# Finding the strain along [100] under uniaxial stress that gives Sc2AlInN4 (C2/m) the right minimum direct gap

This search looks for the strain along [100] under uniaxial stress that brings the minimum direct gap of Sc2AlInN4 (C2/m) to 1.831 eV, to within 0.007 eV, using PBEsol in SIESTA. Runs are available at 0, +0.8, +1.6 and +2.4 % and at no other settings.

A first calculation at +2.4 % yields 1.698 eV. Since the opening run was already at an extreme setting and fell short, the search could only move in one direction from there. It turned next to +0.8 %, which yields 1.785 eV.

On a linear estimate, the target lies at about -0.05 %. The nearest setting that can be used is 0 %, and it gives 1.832 eV. The result of 1.832 eV at 0 % lies within the tolerance, so the search stops here.

Here is the full set of runs, in the order in which they were performed.

| strain (%) | minimum direct gap (eV) |
|---|---|
| 2.4 | 1.698 |
| 0.8 | 1.785 |
| 0 | 1.832 |